### Finding which of the crystals that contain tantalum reach a wanted density of states near the Fermi level

The question is which of 10 crystals that contain tantalum has a density of states near the Fermi level within 0.1 states/eV per atom of 0.8 states/eV per atom. Calculations with r2SCAN in VASP are made for one candidate after another. Each crystal structure had first been relaxed using LDA. Each candidate's mean atomic mass is already available. The values are given below.

| candidate | mean atomic mass (u) |
|---|---|
| Ba2TaBiO6 (P4/mmm) | 76.1 |
| Ca2TaBiO6 (P4/mmm) | 56.6 |
| Sr2TaBiO6 (P4/mmm) | 66.1 |
| Ta2Nb2SiC3 (R3m) | 76.5 |
| TaCuRh3W (R3m) | 122.8 |
| HfTa2Fe (P4/mmm) | 149.1 |
| TaPbSe2 (P-6m2) | 136.5 |
| TaCrWP3 (P3m1) | 85.0 |
| ZrTa3Si4 (Pmm2) | 93.3 |
| TaC (zinc blende) | 96.5 |

For crystals that contain tantalum, earlier results link mean atomic mass and density of states near the Fermi level. Those with a higher mean atomic mass mostly have a higher density of states near the Fermi level. This relation guides the choice.

Beginning with TaPbSe2, the calculated density of states near the Fermi level is 0.3 states/eV per atom.

Since the result is too low, HfTa2Fe is chosen next for its higher mean atomic mass of 149.1 u. It yields 0.8 states/eV per atom.

The result meets the target of 0.8 states/eV per atom within the tolerance. This crystal is the one sought, and the search ends after two runs.